Which of 12 crystals that contain indium has a band gap of 0.5 eV, within 0.1 eV? The band gap is calculated for one candidate at a time with r2SCAN in the unnamed code. The geometries were taken from an earlier relaxation with PBEsol.

Each candidate's mean atomic mass, known beforehand, is given in the table below.

```
candidate,structure,mean atomic mass (u)
Al3Ga2InP6,Cm,43.4
Sc4AlInN6,Pm,33.8
Ga3InCu4O8,P-3m1,44.1
MgIn2SnO6,P-6m2,46.9
GaInSb2,Cm,107.0
Sc2GaInSiO8,Cm,33.1
Ga4InAs5,R3m,76.8
In2Co2Au,P3m1,108.9
YAl3In2N6,Cm,40.3
InSn2,P2,117.4
AlGa3In2N6,P31m,45.8
AlIn2Sb2As,P3m1,95.8
```

Earlier results for crystals that contain indium show that those with a higher mean atomic mass mostly have a smaller band gap. This guides the choice of candidate.

The first candidate is Sc2GaInSiO8, with a band gap of 3.6 eV. With the result above the target, In2Co2Au follows, having a mean atomic mass of 108.9 u, which is higher. Its result is 0.0 eV. Linear estimation from the last two results points to a mean atomic mass near 98.4 u. AlIn2Sb2As, whose mean atomic mass is 95.8 u, is the closest left, and it gives 0.0 eV. The result falls short of the target. The next candidate is therefore Ga4InAs5, whose mean atomic mass is lower at 76.8 u, and it yields 0.5 eV. The result falls within the tolerance of the target, so this is the crystal being sought.